Tuning the band gap of Al5Ga2InSb2As6 (Pm) by strain along [010] under uniaxial stress

The aim is to find the strain along [010] under uniaxial stress at which the band gap of Al5Ga2InSb2As6 (Pm) reaches 0.586 eV, within 0.006 eV. This is determined by a series of PBE calculations in CP2K. All structures were first relaxed using PBEsol, and the present calculations were performed on these relaxed structures. Calculations are available only at the following settings: -2, -1, 0, +1 and +2 %.

The search begins at 0 %, where the result is 0.622 eV.

The value is too high. Since one run alone does not indicate the direction, a further calculation is performed at -1 %. It yields 0.587 eV.

With this result inside the tolerance, the search is complete after two runs.